### Mo4TeSe7 (Cm): adjusting strain along [001] under uniaxial stress to reach a wanted effective hole mass

At what strain along [001] under uniaxial stress does the effective hole mass of Mo4TeSe7 (Cm) come to 1.090 mₑ, within 0.008 mₑ? Calculations with rev-vdW-DF2 in VASP 6.6.1 will settle this. The calculations are limited to a fixed set of settings, namely -1, 0, +1 and +2 %, and no values in between are available.

At -1 %, the starting point, the result is 1.154 mₑ.
With the first run at one end of the range and its value too high, there is only one direction left to search. 0 % comes next and yields 1.112 mₑ.
The step helped but fell short, so we push on to +1 %, which yields 1.071 mₑ.
No setting delivers a result within the tolerance. The target of 1.090 mₑ is bracketed by the adjacent settings 0 % and +1 %, but neither one is close enough. We therefore report +1 %, with 1.071 mₑ, as the nearest, and note that a linear estimate puts the target at about +0.5 %.